## Tuning the effective electron mass of Sr2NiWO6 (I4/m) through the strain along [001] under uniaxial stress

The question here is at which strain along [001] under uniaxial stress the effective electron mass of Sr2NiWO6 (I4/m) reaches 2.39 mₑ, within 0.02 mₑ, and we answer it with mBJ calculations in VASP 6.6.1. Before any of this, the structures had been relaxed with a different method, r2SCAN. Keep in mind, though, that runs are possible at -2, -1, 0 and +1 % and nowhere in between.

First we try 0 %. That gives 2.12 mₑ.

We're too low, and we need a second point to see the trend, so we run at -2 %. The result is 2.38 mₑ. That is close enough, and with two runs made the search is finished.